Finding a crystal with a given volume per atom among crystals of space group P4mm

Using PET-OMAD-S in UPET, we calculate the volume per atom of 11 crystals of space group P4mm one at a time until we find one that reaches 30.8 Å³ within 0.5 Å³.

As a guide, the following table gives the known mean atomic mass of each candidate.

| candidate | mean atomic mass (u) |
|---|---|
| WTeO6 | 51 |
| BaScAg2Sb4 | 111 |
| Mg2ZnGeS4 | 39 |
| Zr2HgN2 | 82 |
| IrWMoO9 | 51 |
| BaHfAg2Sb4 | 127 |
| CaTi2PbO6 | 44 |
| TiTaNbCo9 | 71 |
| HgSn2Pb2Te5 | 149 |
| Al10Co2Cu2Ir | 47 |
| Mg2ZnCuS4 | 38 |

Earlier results for crystals of space group P4mm show that those with a higher mean atomic mass mostly have a larger volume per atom, and this guides our choice among the candidates.

We start with WTeO6, whose volume per atom comes out as 14.3 Å³.

To raise the result, a candidate with a higher mean atomic mass is selected: HgSn2Pb2Te5 (149 u), giving 30.5 Å³.

With this result inside the tolerance, we have found the crystal we were looking for.